The target is a band gap of 0.54 eV, with a tolerance of 0.10 eV, among 8 crystals of space group Cm. Each candidate is calculated separately with optB88-vdW in SIESTA. The crystal structures were relaxed with PBEsol beforehand, and these calculations use those geometries. The table below gives the known mean atomic mass of each candidate.

| candidate | mean atomic mass (u) |
|---|---|
| Sc2Ge2Te3Se2 | 86.2 |
| Zn3Cd3SeS5 | 64.4 |
| Al3Ga2InAs6 | 65.4 |
| AlGaO3 | 28.9 |
| Sc2Al3GaN6 | 27.1 |
| Ge2Bi2Te3Se2 | 122.7 |
| Sc2Al3BN6 | 22.1 |
| Al6As5P | 47.3 |

Earlier results for crystals of space group Cm show that those with a higher mean atomic mass mostly have a smaller band gap. That guides the choice of the next candidate. Starting with Al3Ga2InAs6, the calculated band gap is 0.87 eV. Too high. The next candidate is Sc2Ge2Te3Se2, whose mean atomic mass is higher at 86.2 u, and it gives 0.54 eV. That result is within the tolerance of the target, so this is the crystal the search was after.